Screen of films that contain iron by net spin moment per atom

Among 14 films that contain iron, one with a net spin moment per atom within 0.1 μB of 2.4 μB is sought. Calculations with PBE in the unnamed plane-wave code are run for one candidate at a time.

Earlier calculations give the density of states near the Fermi level for every candidate, as listed here.

| candidate | crystal structure | film | DOS within 0.2 eV of the Fermi level (states/eV per atom) |
|---|---|---|---|
| Fe2NiPt(010) | C2/m | 8.0 Å | 0.96 |
| Fe3Ni4(001) | C2/m | 11.6 Å | 1.00 |
| MnFe3Co(0001) | – | 8 Å, Mn at the surface | 1.10 |
| Fe2TeO6(001) | P4_2/mnm | 4.5 Å | 0.32 |
| MnFeGe4(100) | I422 | 5.9 Å | 0.63 |
| FeGe(001) | P2_13 | 7.0 Å | 0.78 |
| AlFeCo2(110) | – | 8 Å, Al at the surface | 0.55 |
| MnFeCoNi(110) | P4mm | 6.1 Å | 0.75 |
| FeB(010) | Pnma | 8.8 Å | 0.88 |
| Mn2Fe5Ni7(001) | – | 9 Å, Mn at the surface | 1.02 |
| Fe3Co2Ni(11-20) | P-3m1 | 4.0 Å | 0.77 |
| Fe3CoNiPd(010) | Amm2 | 7.4 Å | 1.06 |
| Fe3CoNiPt(010) | Amm2 | 7.4 Å | 1.08 |
| FeCoB2(100) | Pmn2_1 | 6.0 Å | 0.64 |

For films that contain iron, earlier results suggest that the net spin moment per atom is mostly larger where the density of states near the Fermi level is higher. Candidates are chosen with this in mind.

First in line is Fe3CoNiPd(010), with a net spin moment per atom of 1.9 μB.

Too low. The search turns to MnFe3Co(0001), whose density of states near the Fermi level of 1.10 states/eV per atom is higher, and finds 2.7 μB.

The result exceeds the target. Moving to a lower density of states near the Fermi level, the next candidate is Fe3CoNiPt(010) (1.08 states/eV per atom), which gives 1.9 μB.

After three runs, the search ends without a match. Judging from the computed results and the search rule, the density of states near the Fermi level of the wanted crystal is expected to lie between 1.08 states/eV per atom and 1.10 states/eV per atom. No remaining candidate has a density of states near the Fermi level in that interval. The closest result was that of MnFe3Co(0001), with 2.7 μB.